What biaxial strain in the (001) plane gives LiGeBO4 (I-4) the wanted density

I want the biaxial strain in the (001) plane at which LiGeBO4 (I-4) has a density of 3.62 g/cm³, to within 0.01 g/cm³. The runs are PBEsol calculations in the unnamed plane-wave code. I can only run the calculations at -2.4, -1.2, 0, +1.2 and +2.4 %.

I start at 0 %, which gives 3.65 g/cm³.

Stretching a crystal usually lowers its density. With the current value too high, that points me to +2.4 %, and the run there gives 3.57 g/cm³.

A straight line through the last two runs reaches the target at about +0.9 %. The nearest available setting is +1.2 %, which gives 3.61 g/cm³.

Close enough to 3.62 g/cm³. I stop the search after three runs.